Search among crystals that contain aluminium for a target band gap

Using Quantum ESPRESSO and WC, the band gap is calculated for candidates from a set of 14 crystals that contain aluminium, one at a time, until a value within 0.20 eV of 7.72 eV is found. The crystal structures were relaxed beforehand with PBEsol. Candidates and their known mean atomic mass:

```
candidate          mean atomic mass (u)
Zr4Al2CN (P312)                    55.6
AlGaO3 (R-3)                       28.9
Y2Al3In3N8 (R-3m)                  44.7
AlF3 (R-3c)                        21.0
ScAlGa2O6 (R3)                     30.7
AlInO3 (R3c)                       38.0
Al4B2As5P (Cm)                     44.6
AlCu (Pmmn)                        45.3
YScAl2N4 (R-3m)                    30.5
ScAl2InO6 (R3)                     31.0
Al3GaO6 (R-3)                      24.7
Sc5Al2N7 (C2/m)                    26.9
LaAl3 (P6_3/mmc)                   55.0
AlGa2As2P (I-4m2)                  57.9
```

For crystals that contain aluminium, earlier results indicate that mean atomic mass and band gap mostly move in opposite directions: a higher mean atomic mass goes with a smaller band gap. This relation is used to select candidates.

Candidate 1: AlGaO3. Calculated band gap: 4.02 eV. To raise the result, AlF3 is chosen, whose mean atomic mass is lower (21.0 u). Its value is 7.79 eV. The result agrees with the target of 7.72 eV within the tolerance. This crystal is therefore the one sought, found after two runs.